Finding the pressure that gives Sb (Pm-3m) the wanted mean nearest-neighbour distance

Here's the question: at which pressure does the mean nearest-neighbour distance of Sb (Pm-3m) reach 3.067 Å, to within 0.001 Å? We answer it with r2SCAN+rVV10 calculations in VASP. Before guessing, remember that the setting can only be 0, 0.5, 1 and 1.5 GPa, because those are the runs we are able to do.

The first run, at 0 GPa, gives 3.075 Å. With the value too high, and given that pressure usually brings the atoms closer together, the next setting to try is 1 GPa. It gives 3.059 Å. If the change were linear, the target would be at about 0.50 GPa. Nearest to that is 0.5 GPa, and the run there gives 3.067 Å. Close enough to 3.067 Å, and the search ends after three runs.